We want to know at which strain along [010] under uniaxial stress the density of KHf2BiO6 (Pmm2) comes to 8.383 g/cm³, allowing a deviation of 0.010 g/cm³. Calculations with r2SCAN in VASP 6.6.1 give the answer. Keep in mind that the settings are fixed in advance. Only -3, -1.5, 0, +1.5 and +3 % can be used.

As a starting point, we take 0 %. The result is 8.320 g/cm³.

At this point the value is too low. It is known that stretching a crystal usually lowers its density, so the search moves to -1.5 %. The result there is 8.376 g/cm³.

This meets the tolerance, and the search finishes.